Choice of the share of S replaced by Se for a prescribed lattice parameter a of ZnS (zinc blende)

We determine the share of S replaced by Se at which the lattice parameter a of ZnS (zinc blende) reaches 5.5225 Å within 0.0100 Å, using LDA calculations in CP2K. Calculations are available only at the following settings: 0, 25, 50, 75 and 100 %.

Starting at 25 %, the calculation returns 5.3788 Å. This is below the target. A second run at 50 % establishes the direction and gives 5.4484 Å. A linear fit to the two most recent results places the target near 77 %. At 75 %, the nearest setting available, the result is 5.5186 Å. With this result inside the tolerance, the search concludes after three runs.